At which biaxial strain in the (001) plane does the mean nearest-neighbour distance of CaO (rock salt) come to 2.366 Å, within 0.002 Å? The question is addressed by calculations with r2SCAN+D3(BJ)-ATM, carried out in the unnamed plane-wave code. Runs can be carried out at 0, +1, +2 and +3 %, and at no other settings.

The search begins at 0 %, where the result is 2.389 Å. Because the opening run at the extreme end of the range already produced a value above the target, the search could move in one direction only. At +1 % the result was 2.378 Å. The last two runs, joined by a straight line, point to roughly +2.1 %. Since +2 % is the nearest setting available, it is calculated next and gives 2.367 Å. This lies within the tolerance, and the search ends.